Setting the pressure to get the target lattice parameter c for Al2CuSnS5 (P3m1)

The question was what pressure brings the lattice parameter c of Al2CuSnS5 (P3m1) to 13.96 Å, give or take 0.04 Å. I searched for the answer with LDA in SIESTA. I can't choose the setting freely. The runs can be done at 0, 2, 4 and 8 GPa and at no other values.

The first calculation was at 0 GPa. It came out at 14.68 Å. The last result was too high, and since pressure usually shortens the lattice parameters, 4 GPa was the sensible next setting. That run gave 14.21 Å. A straight line through the last two runs reaches the target at about 6.1 GPa. The nearest setting I could use was 8 GPa, and it gave 13.94 Å. This is close enough to 13.96 Å, and the search ended with that run.

Here is the full list of runs, in the order I ran them.

```
pressure (GPa)  c (Å)
0               14.68
4               14.21
8               13.94
```